Screening crystals of three elements for a chosen value of basal-plane lattice thermal conductivity at 300 K

The task is to find which of 10 crystals of three elements has a basal-plane lattice thermal conductivity at 300 K of 19 W/(m K), within 1 W/(m K). The basal-plane lattice thermal conductivity at 300 K is calculated for one candidate at a time, with PBEsol in the unnamed code. The following table gives the Debye temperature of every candidate, as found in earlier calculations.

<table>
<tr><th>candidate</th><th>elastic Debye temperature (K)</th></tr>
<tr><td>Ga5InSb6 (P3m1)</td><td>238</td></tr>
<tr><td>Cd5Te4Se (R3m)</td><td>164</td></tr>
<tr><td>MgZn4S5 (I-4m2)</td><td>347</td></tr>
<tr><td>CdGeAs2 (I-42d)</td><td>258</td></tr>
<tr><td>MgHgTe2 (P3m1)</td><td>148</td></tr>
<tr><td>ScAl5N6 (P3m1)</td><td>767</td></tr>
<tr><td>In7As6P (R3m)</td><td>243</td></tr>
<tr><td>Hg4Te3Se (P-4m2)</td><td>138</td></tr>
<tr><td>Ga6SbP5 (P3m1)</td><td>365</td></tr>
<tr><td>GaIn6Sb7 (R3m)</td><td>200</td></tr>
</table>

Among crystals of three elements, a higher Debye temperature has mostly gone together with a higher basal-plane lattice thermal conductivity at 300 K in earlier results. This trend, which we apply only within crystals of three elements, guides our choice.

For the first candidate, CdGeAs2, the calculation gives 7 W/(m K). As this falls short, the next choice is MgZn4S5, whose Debye temperature of 347 K is higher, and its result is 20 W/(m K). This is the crystal we were looking for, so the search ends here after two runs.